# Finding the biaxial strain in the (100) plane at which SiGe (Pmma) has the desired minimum optical phonon frequency

For SiGe (Pmma), the biaxial strain in the (100) plane is sought at which the minimum optical phonon frequency equals 77.9 cm⁻¹ to within 0.6 cm⁻¹. The calculations use GFN1-xTB in tblite. Only the settings -2.4, -1.2, 0, +1.2 and +2.4 % are available for runs.

Starting at -2.4 %, the result is 76.7 cm⁻¹. Since the first run was made at an extreme setting and returned a value that was too low, the search can continue in one direction only. The next run used 0 % and gave 82.8 cm⁻¹. Since the results at -2.4 % and 0 % bracket the target, -1.2 % is taken next. The result is 78.1 cm⁻¹. The result lies within the tolerance of the target value, so the search is complete after three runs. Interpolating between the runs gives about -1.37 % for a value of exactly 77.9 cm⁻¹.